The aim was to find the strain along [111] under uniaxial stress at which the volume per atom of AgTe3 (Im-3m) reached 28.87 Å³, within 0.01 Å³. Calculations with MACE-MPA-0 in MACE were used to answer this. Only the settings -1.5, -0.75, 0, +0.75 and +1.5 % were available for the runs.

The first run, at +1.5 %, gave 29.06 Å³. The current value was too high, and stretching a crystal usually gives it more volume. Accordingly, 0 % was chosen as the next setting. Its run gave 28.97 Å³.

Following a straight line through the last two points, the target was expected at about -1.67 %. The next run, at -1.5 %, gave 28.87 Å³. With the result within the tolerance around the target of 28.87 Å³, the search was complete after three runs.